**Screening crystals of space group P4/nmm by density**

The target is a density of 8.739 g/cm³, with a tolerance of 0.300 g/cm³. There are 11 crystals of space group P4/nmm to choose from. Each density comes from a PBEsol calculation in GPAW. Each candidate has a known mean atomic mass. These values are listed here.

```
candidate,mean atomic mass (u)
HfNbC2,73.9
WMo,139.9
ZrS,61.6
CeIr2P2,117.3
SnClF,57.7
ZrCuSi2,52.7
CeGa2Pd2,98.5
RbMgSb,77.2
LaNiAsO,72.1
VNiPd,72.0
ZrCuSiP,53.5
```

The choice of candidate relies on earlier results for crystals of space group P4/nmm. In those results, the density is mostly higher where the mean atomic mass is higher.

1. For ZrCuSi2, the first candidate, the density is 5.780 g/cm³.
2. The result is below the target. The next candidate should have a higher mean atomic mass. That is RbMgSb, at 77.2 u, which gives 3.877 g/cm³.
3. This goes against the rule of thumb. RbMgSb moved the result away from the target. Factors other than the mean atomic mass play a part. Since the value falls short, the next candidate is CeIr2P2, whose mean atomic mass of 117.3 u is higher. The result is 12.077 g/cm³.
4. From a straight line through the last two results, the mean atomic mass should be about 101.0 u. CeGa2Pd2, with 98.5 u, is the nearest one left. It gives 8.873 g/cm³.

This crystal is the one that was searched for.